PET-MAD-S 1.6 calculations in UPET are used to find, among 11 crystals of three elements, one with a mean nearest-neighbour distance of 2.490 Å. A result within 0.030 Å counts as a match. Candidates are calculated one by one. Known values of mean atomic mass for the candidates:

| candidate | structure | mean atomic mass (u) |
|---|---|---|
| Cd2TeSe | C2/m | 107.85 |
| In5As3N2 | C2 | 82.69 |
| SiPbC2 | I-42d | 64.83 |
| MgZrN2 | Ima2 | 35.89 |
| Al7As6P | R3 | 47.81 |
| ScInN2 | C2/m | 46.95 |
| HfWS5 | I4mm | 74.66 |
| PdPtSn8 | C222 | 125.12 |
| AlGa2Sb3 | P3m1 | 88.62 |
| In2CS | R-3m | 68.43 |
| Si12Ge3C | I-4m2 | 35.43 |

For crystals of three elements, the mean atomic mass and the mean nearest-neighbour distance mostly rise together. Earlier results show this. The choice of the next candidate follows it. Starting with ScInN2 gives 2.262 Å. The value falls short. Moving to a higher mean atomic mass, the next candidate is In2CS (68.43 u). It gives 2.483 Å. This crystal is the match. The search took two runs.